## Finding a crystal with a set effective hole mass among crystals of four elements

Out of 8 crystals of four elements, we want the one with an effective hole mass of 0.246 mₑ within 0.040 mₑ. The effective hole mass comes from PBE calculations in FLEUR MaX-R8.1, done candidate by candidate. Before these calculations, all structures had been relaxed with LDA.

From earlier calculations we already know the minimum direct gap of every candidate. Here they are:

```
candidate	structure	minimum direct gap (eV)
Rb2LiBiCl6	P4/mmm	1.5
Cs2TlBiF6	Fm-3m	2.5
Cs2AgBiF6	Fm-3m	3.4
MgZnGe2O6	R3	3.4
ZnCdHgTe3	Imm2	0.4
Cs2InBiF6	Fm-3m	1.5
Cs2RbBiF6	Fm-3m	5.0
Hf2AgIrSn2	R3m	1.3
```

Earlier results tell us that for crystals of four elements, the effective hole mass is mostly larger when the minimum direct gap is larger. That guides the choice here. The first candidate is Cs2TlBiF6. Its effective hole mass comes out as 0.335 mₑ. That is too high, so next we take a crystal with a smaller minimum direct gap: Rb2LiBiCl6, whose minimum direct gap is 1.5 eV. It gives 0.217 mₑ. This is within the tolerance, so the search ends with this crystal after two runs.